The aim is to find the biaxial strain in the (11-20) plane at which TiNb2MoN4 (P3m1) has a mean nearest-neighbour distance of 2.178 Å, to within 0.001 Å. The runs use r2SCAN in VASP 6.6.1. The available settings are -1, -0.5, 0, +0.5 and +1 %, and no others.

A first run at +1 % comes out at 2.184 Å. The value so far is too high. Since stretching a crystal usually moves its atoms apart, the next setting to try is +0.5 %. It gives 2.181 Å.

A linear estimate from the last two points puts the target near 0.00 %. We run the closest available setting, 0 %, and get 2.178 Å. That is within the tolerance, so the search stops here.